# Target formation energy within crystals that contain niobium

Calculations with LDA in VASP 6.6.1, one candidate at a time, look for a formation energy of -0.739 eV/atom within 0.100 eV/atom among 15 crystals that contain niobium.

The candidates with their known mean atomic mass:

| candidate | structure | mean atomic mass (u) |
|---|---|---|
| Nb2VCN2 | P-3m1 | 46 |
| ZrHf2Nb3N6 | P3m1 | 68 |
| YNbGe2O8 | I-4 | 38 |
| TaNbW2S8 | Cmmm | 75 |
| Nb4CN3 | Cm | 53 |
| Nb2Se5 | I4/mmm | 83 |
| LaScNb2O8 | C2 | 41 |
| Ti3NbGe2 | I4mm | 64 |
| NbN | zinc blende | 53 |
| HfTaNbC3 | P3m1 | 81 |
| Nb3AlNiMo3 | Pmm2 | 82 |
| NbVO4 | P-4m2 | 35 |
| NbAlPb2O6 | Pmm2 | 63 |
| Nb2Al3Ni | P6_3/mmc | 54 |
| NbAl6Mo | P-6m2 | 44 |

In earlier results for crystals that contain niobium, mean atomic masses and formation energies mostly rise together: a higher mean atomic mass usually means a higher formation energy. This guides the choice. Nb4CN3 first. Its formation energy comes out as -1.273 eV/atom. Since the target is undershot, the next candidate is NbAlPb2O6, whose mean atomic mass is higher at 63 u, and it returns -2.529 eV/atom. Contrary to the rule of thumb, NbAlPb2O6 moved the result away from the target. Something besides mean atomic mass matters here. The search goes on. Since the result falls short, the next pick has a higher mean atomic mass: Nb2Se5 at 83 u, yielding -0.203 eV/atom. Above the target, so a lower mean atomic mass is tried next. TaNbW2S8, at 75 u, gives -0.848 eV/atom. A straight line through the last two results gives a mean atomic mass of about 76 u. The nearest candidate left, HfTaNbC3 with 81 u, gives -0.807 eV/atom. This crystal is the one looked for, and the search ends here.